Among 9 crystals of space group P4mm, the aim was to find one with a maximum zone-centre phonon frequency without LO shift of 393.43 cm⁻¹, within 20.00 cm⁻¹. Each candidate was calculated separately with SevenNet-l3i5 in SevenNet. The table below lists the mean nearest-neighbour distance of each candidate, taken from earlier calculations.

```
candidate    mean nearest-neighbour distance (Å)
Al3NiIrRu                                  2.559
Fe2Ni3Ag3                                  2.532
HfNi2PdGe2                                 2.467
LaYCu2Sb4                                  2.917
CoPd3Si4                                   2.407
CuPtIrRu                                   2.681
PdPt2Si3                                   2.477
Mn3In2Re3C2                                2.143
BaTaNO2                                    2.157
```

For crystals of space group P4mm, earlier results had shown that a larger mean nearest-neighbour distance mostly went with a lower maximum zone-centre phonon frequency without LO shift. The next candidate was chosen with this in mind.

The first candidate was CuPtIrRu, with a calculated maximum zone-centre phonon frequency without LO shift of 212.55 cm⁻¹. To bring the value up, a candidate with a smaller mean nearest-neighbour distance was needed. The choice was Fe2Ni3Ag3, at 2.532 Å, and its result was 286.64 cm⁻¹. The last two results, joined by a straight line, pointed to a mean nearest-neighbour distance of about 2.317 Å. The next candidate was therefore CoPd3Si4, with 2.407 Å, and it gave 402.86 cm⁻¹. This matched the target of 393.43 cm⁻¹, and the search was stopped.